Sought is the one among 12 crystals that contain magnesium whose effective hole mass equals 0.80 mₑ within 0.02 mₑ. Each candidate is calculated in turn with mBJ using VASP. With PBEsol, the crystal structures had been relaxed prior to the calculations reported here. From earlier calculations, the minimum direct gap of every candidate is already known, as listed below.

```
candidate   structure  minimum direct gap (eV)
CaMg2Sb2        P-3m1                      2.0
Mg2SnS3         P-3m1                      2.2
MgZn2S3          P3m1                      3.9
BaMg2Sb2        P-3m1                      2.0
Mg2GeSnN4          Pc                      3.1
MgZnTe2         P-4m2                      2.7
MgZnSe2          P3m1                      3.1
MgCdSe2          P3m1                      2.7
MgHgSe2          P3m1                      1.2
Mg4TeSeS2        P3m1                      2.7
Mg2SeSO8         Amm2                      6.1
MgZn3Hg2S6         Cm                      2.1
```

Guiding the choice is a trend seen in earlier results for crystals that contain magnesium: a larger minimum direct gap mostly goes with a larger effective hole mass. The first candidate is MgZnSe2, with an effective hole mass of 0.54 mₑ. With the value below the target, MgZn2S3 is tried next for its larger minimum direct gap of 3.9 eV. The result is 0.79 mₑ. The target of 0.80 mₑ is met within the tolerance by this crystal, and no further candidates are needed.